Which of 12 crystals of four elements reaches a bulk modulus of 39.7 GPa, within 6.0 GPa? PET-OMat-S calculations in UPET test one candidate at a time.

From earlier calculations, the candidates have the following mean nearest-neighbour distances:

\begin{tabular}{lr}
\hline
candidate & mean nearest-neighbour distance (Å) \\
\hline
KNaNbSe2 (P3m1) & 2.8403 \\
ScHf3Ti4Si8 (Pm) & 2.5336 \\
MnFeNi4Pt2 (P-4m2) & 2.5892 \\
W2MoSi4Ge2 (Fmm2) & 2.6180 \\
ErYCdHg (F-43m) & 3.2214 \\
TiFe2PbO6 (R3) & 2.0170 \\
Al4GaAsP4 (Cm) & 2.3918 \\
VMoSi2C4 (P3m1) & 1.9174 \\
AlCo2Ni2Si7 (Fmm2) & 2.3201 \\
Hf2Nb4B4C (C2) & 2.2551 \\
ScAgTeS (P1) & 2.5724 \\
Mg3Hg3SeS5 (Cm) & 2.5108 \\
\hline
\end{tabular}

Among crystals of four elements, those whose mean nearest-neighbour distance is larger have mostly shown a lower bulk modulus in earlier results. The search uses this as a guide. The first candidate, Mg3Hg3SeS5, gives 50.3 GPa. The result is too high. Next comes ScAgTeS, whose mean nearest-neighbour distance is larger (2.5724 Å). It gives 39.0 GPa. This crystal fits the target, so the search stops here.